## Looking among crystals that contain sulfur for one with the wanted minimum direct gap

Which of these 12 crystals that contain sulfur has a minimum direct gap of 0.7 eV, within 0.1 eV? To find out, I calculate the minimum direct gap for one candidate at a time with PBE0 in VASP 6.6.1. The relaxation of the structures was done separately, with PBE, before these calculations.

Here are the candidates with their mean atomic masses, which are known in advance:

\begin{tabular}{lrr}
\hline
candidate & structure & mean atomic mass (u) \\
\hline
HfTiS4 & Pc & 59.1 \\
Cd2HgSe2S & I-4m2 & 102.6 \\
MgCd3Te2S2 & P3m1 & 85.1 \\
MgZn3Te2S2 & P3m1 & 67.5 \\
Zn2Hg2SeS3 & P3m1 & 88.4 \\
ZrTiS4 & P4/nbm & 44.6 \\
MgHg3Te2S2 & P3m1 & 118.2 \\
CdHgTeS & P3m1 & 118.2 \\
Hg4TeSe2S & P3m1 & 140.0 \\
TaPb2AsS6 & C2/m & 86.3 \\
HgPb4S5 & I-4m2 & 119.0 \\
BaLa3P3S & P-6m2 & 84.9 \\
\hline
\end{tabular}

The choice was guided by earlier results for crystals that contain sulfur, where those with a higher mean atomic mass mostly had a smaller minimum direct gap. First came HgPb4S5. Its minimum direct gap came out at 2.3 eV. The result lies above the target. The next candidate was Hg4TeSe2S, with a higher mean atomic mass of 140.0 u, and it gave 0.7 eV. Since that is close enough to 0.7 eV, this crystal is the one the search was meant to find, and the search ends after two runs.